Suppose we need the mean nearest-neighbour distance of Cu6SbAsS8 (Pm) to be 2.28 Å, within 0.01 Å. Calculations with PBE in VASP 6.6.1 tell us which biaxial strain in the (100) plane achieves this. Calculations are available only at the following settings: -2.4, -1.2, 0, +1.2 and +2.4 %.

We begin at 0 % and obtain 2.31 Å. With the result too high, we can rely on a simple physical fact: stretching a crystal usually moves its atoms apart. The setting that this suggests next is -2.4 %, and it gives 2.28 Å. This is within the tolerance, so the search ends here after two runs.